I wanted to find the strain along [0001] under uniaxial stress at which the density of AlGa2SbN2 (P3m1) reaches 5.476 g/cm³, within 0.008 g/cm³, using r2SCAN+rVV10 calculations in VASP. My runs are restricted to a fixed set of settings, namely -2.4, -1.6, -0.8 and 0 %.

At -0.8 %, the first result was 5.453 g/cm³.

So far the result is too low. It is known that stretching a crystal usually lowers its density. On that basis I continued with -1.6 %, which gave 5.491 g/cm³. I found no setting that gives 5.476 g/cm³ within the tolerance. The settings -1.6 % and -0.8 % are adjacent, and their results lie on either side of the target without reaching it. Of the two, -1.6 % comes closest with 5.491 g/cm³. Interpolating linearly, the target would be reached at about -1.28 %.